The aim was to find, among 10 crystals that contain aluminium, a crystal with a Fermi velocity of 13.2 ×10⁵ m/s within 0.4 ×10⁵ m/s. Calculations used PBEsol in VASP 6.6.1, one candidate after another. The candidates and their volume per atom, taken from earlier calculations, are given below.

```
candidate,structure,volume per atom (Å³)
AlNiRhRu,F-43m,12.6
Al3Ru,P4/mmm,14.0
AlWPC,P3m1,15.0
YAlAg2,Heusler,19.1
AlHg,WC type,20.1
Al3Sb,I4/mmm,19.4
AlCo2Pt,Pmmm,12.2
CaLiAlCu,F-43m,18.0
HfAlC2,P-6m2,13.1
V2ZnAl,P4/mmm,13.5
```

Among crystals that contain aluminium, a larger volume per atom mostly goes with a higher Fermi velocity, according to earlier results. This trend guided the search.

The first calculation, for YAlAg2, gives 6.6 ×10⁵ m/s. The result falls short of the target. AlHg, with its larger volume per atom of 20.1 Å³, gives 12.9 ×10⁵ m/s. It is therefore the crystal we were looking for. The search took two runs.